Among 14 crystals of four elements, I searched for the one whose formation energy is −0.729 eV/atom, with a tolerance of 0.100 eV/atom. I calculated the formation energy for each candidate in turn using MACE-MPA-0+D3(BJ) in MACE.

For each candidate, the volume per atom is known from earlier calculations, as shown in the following table.

```
candidate            volume per atom (Å³)
Mo4Te2SeS5 (Cm)                     19.97
Ti2SnPb3O9 (Cm)                     13.08
Ba2MgB2O6 (R-3m)                    12.70
Ba4ZrHf3O12 (Im-3m)                 14.77
ZnCdSn2O4 (Imm2)                    16.97
Ga3InTeSe3 (P3m1)                   27.02
SrZrAl2O6 (R32)                     10.30
Hf2TiNbO8 (I-42m)                   10.68
HfPtSe3S (Pm)                       21.70
TaNbTl2O6 (P4/mmm)                  13.55
MgTaNbO6 (P4_2nm)                   11.63
Zn4Si3GeN8 (P-4)                    10.61
Si2SnCO8 (P3)                       15.03
MgGaInO4 (Imma)                     11.73
```

Earlier results for crystals of four elements show that those with a larger volume per atom mostly have a higher formation energy. I used this to guide my choice.

The first candidate I calculated was Ti2SnPb3O9, and its formation energy came out as −2.218 eV/atom. To bring the result up, I went to Mo4Te2SeS5, which has a larger volume per atom (19.97 Å³). Its result was −0.737 eV/atom. That meets the target of −0.729 eV/atom within the tolerance, so this is the crystal I wanted, found after two runs.